### Searching crystals of space group P4/mmm that contain copper for a target elastic constant C12

The task is to find, among 11 crystals of space group P4/mmm that contain copper, a crystal whose elastic constant C12 lies within 6.00 GPa of 161.93 GPa. Candidates are calculated one after the other with PBE in GPAW.

Values of the formation energy for all candidates come from earlier calculations and are shown here.

| candidate | formation energy (eV/atom) |
|---|---|
| CuGePF | -0.545 |
| InCu | 0.125 |
| NaCuCl2 | -1.008 |
| NaCuBr2 | -0.850 |
| CuIr | 0.280 |
| CuRe | 0.388 |
| NiCu | 0.059 |
| CuSnPF | -0.668 |
| NbCu | 0.076 |
| TaCu | 0.128 |
| NaCuF2 | -1.721 |

Among crystals of space group P4/mmm that contain copper, a higher formation energy has mostly gone with a higher elastic constant C12 in earlier results, and the search uses this as a guide. Starting with NbCu, the calculation gives 126.47 GPa. The result is too low. Turning to a higher formation energy, the next candidate is CuRe (0.388 eV/atom), which gives 235.36 GPa. A straight line through the last two results puts the target at a formation energy of about 0.178 eV/atom. Of the candidates left, TaCu comes nearest (0.128 eV/atom), and it gives 160.00 GPa. This matches the target of 161.93 GPa, so the search stops with this crystal.